Search among films with (001) faces for a target electron affinity

The aim was to find, among 14 films with (001) faces, one whose electron affinity is 0.853 eV to within 0.200 eV. I used HSE06 in VASP 6.6.1 and calculated one candidate at a time. I had relaxed the crystal structures with PBEsol before these calculations. The following table shows, for every candidate, the band gap known from earlier calculations.

| candidate | crystal structure | film | band gap (eV) |
|---|---|---|---|
| Si(001) | diamond | 8.2 Å, H-capped | 2.18 |
| CaO(001) | – | 14 Å, Ca at the surface | 3.97 |
| LiAlO2(001) | P4_12_12 | 4.7 Å | 5.02 |
| RbAg2Br3(001) | – | 10 Å, Ag at the surface | 2.62 |
| TiGe2O6(001) | C2/c | 10.5 Å | 4.39 |
| PtSnS(001) | P2_13 | 6.1 Å | 1.42 |
| MgZnO2(001) | – | 11 Å, Zn at the surface | 2.98 |
| KF(001) | rock salt | 5.3 Å | 6.62 |
| GeSnO4(001) | P2_1/c | 10.2 Å | 2.58 |
| CdSb(001) | Pbca | 17.1 Å | 1.00 |
| SrPbF4(001) | – | 8 Å, Sr at the surface | 5.90 |
| YbH2(001) | Pnma | 9.8 Å | 3.77 |
| SiO2(001) | P4_32_12 | 8.8 Å | 5.31 |
| Mg3Ge2O5(001) | – | 10 Å, Ge at the surface | 2.71 |

For films with (001) faces, earlier results indicate that a larger band gap mostly goes with a smaller value of electron affinity, and I chose the candidates with this in mind. A first run for LiAlO2(001) gives 2.157 eV. The result lies above the target, so the next candidate was KF(001), with a larger band gap of 6.62 eV. Its result is 0.864 eV. This crystal is the one I was looking for.